# Pressure needed for a given band gap in Pb3AsPO8 (R3m)

For Pb3AsPO8 (R3m), the aim is to locate the pressure at which the band gap equals 3.06 eV within 0.01 eV. The runs below were done with LDA in VASP 6.6.1. For this question the available runs cover 0, 2, 4 and 8 GPa only.

At 8 GPa, the starting point, the calculation yields 3.21 eV. Too high at the extreme setting, so the next run moves inward. At 4 GPa the result is 3.15 eV. A linear estimate from the last two results puts the target near -2.0 GPa, so the next run is at 0 GPa, the closest setting available, and gives 3.06 eV. The result lies within the allowed deviation from the target, so the search ends after three runs.